# Selecting among crystals of space group R-3 a crystal with a prescribed elastic constant C33

Using PBEsol in VASP 6.6.1, the elastic constant C33 is calculated for one candidate after another, in order to find which of 14 crystals of space group R-3 reaches 345.3 GPa within 10.0 GPa. The table below lists the formation energy of each candidate, as obtained in earlier calculations.

| candidate | formation energy (eV/atom) |
|---|---|
| AlInO3 | -2.36 |
| MgAg2C2O6 | -1.36 |
| KAlC2O6 | -2.04 |
| Li2MoGeO6 | -2.01 |
| La2TiPbO6 | -2.90 |
| YAlO3 | -3.30 |
| CaMgGe2O6 | -2.32 |
| LiBrF6 | -1.48 |
| YScO3 | -3.63 |
| CdPbO3 | -1.03 |
| MnZnC2O6 | -1.49 |
| LiBiF6 | -2.18 |
| MgSiO3 | -2.87 |
| LiBiO3 | -1.28 |

Among crystals of space group R-3, the elastic constant C33 has in earlier results mostly fallen as the formation energy rises, and the search is guided accordingly. For MnZnC2O6, the first candidate, the calculation gives 139.1 GPa. Since the value is too low, a candidate with a lower formation energy is chosen, namely MgSiO3 (-2.87 eV/atom). The calculation gives 352.2 GPa. This crystal therefore satisfies the condition, and the search ends after two runs.